For 12 crystals of two elements, the volume per atom is computed candidate by candidate with SCAN in VASP until one reaches 6.53 Å³ within 0.80 Å³.

The following table lists the known mean atomic mass of each candidate.

| candidate | mean atomic mass (u) |
|---|---|
| GaSb (zinc blende) | 95.74 |
| TaF3 (ReO3 type) | 59.49 |
| CoO (WC type) | 37.47 |
| AlRu (P4/mmm) | 64.03 |
| BaTe (rock salt) | 132.47 |
| Be3C (I4/mmm) | 9.76 |
| BeS (zinc blende) | 20.54 |
| TiPd (P4/mmm) | 77.14 |
| SiO2 (P6_422) | 20.03 |
| AlCl (rock salt) | 31.22 |
| TiTe (zinc blende) | 87.73 |
| FeO (rock salt) | 35.92 |

For crystals of two elements, a larger volume per atom is mostly found together with a higher mean atomic mass, according to earlier results. Candidates are chosen accordingly.

Starting with BaTe, the volume per atom is 44.31 Å³. The next candidate, Be3C, has a lower mean atomic mass of 9.76 u, chosen because the last result was too high. Its result is 6.97 Å³. This crystal is therefore identified as the one sought, and no further candidates are examined.